Calculations with PET-OMAD-S in UPET 0.3.1 are used to find the biaxial strain in the (001) plane at which ZrTi2N3 (Immm) has a density of 6.18 g/cm³, to within 0.01 g/cm³. No settings other than -0.5, 0, +0.5 and +1 % were considered in the runs.

At 0 %, the first run yields 6.22 g/cm³.

It is known that stretching a crystal usually lowers its density. As the current value is too high, +0.5 % is run next and gives 6.18 g/cm³.

The target of 6.18 g/cm³ is met within the tolerance, and the search is stopped.